## Finding the strain along [010] under uniaxial stress that gives NiPtGe2 (Pmc2_1) a chosen transverse strain

At which strain along [010] under uniaxial stress does the transverse strain of NiPtGe2 (Pmc2_1) come to −0.69 %, within 0.08 %? The following runs with PBEsol in VASP 6.6.1 settle this. Runs are limited to -2.4, -1.2, +1.2 and +2.4 %, and no other setting can be chosen.

Our first setting is −2.4 %. The result is 0.83 %. The next run uses +1.2 %. It was chosen because the value so far is too high and because a crystal that is stretched in one direction usually shrinks across it. The result is −0.38 %.

Drawing a straight line through the last two results, we expect the target near +2.1 %. We run the closest available setting, +2.4 %, and get −0.75 %. Since this is close enough to −0.69 %, within the tolerance, no further runs are needed. The search took three runs in total.